Finding the biaxial strain in the (10-10) plane that gives LiMg (WC type) a set in-plane stress

The question is which biaxial strain in the (10-10) plane brings the in-plane stress of LiMg (WC type) to -0.679 GPa, within 0.050 GPa. Each run uses PBE in VASP 6.6.1. Runs can be made at -1.5, -0.75, +0.75 and +1.5 % and at no other settings.

The first run, at -0.75 %, gives -0.354 GPa. It is known that more stretching needs more tensile stress. With the current value too high, the next setting is -1.5 %, giving -0.706 GPa. The result lies within tolerance, and the search is complete after two runs. Interpolation between the runs gives about -1.442 % for exactly -0.679 GPa.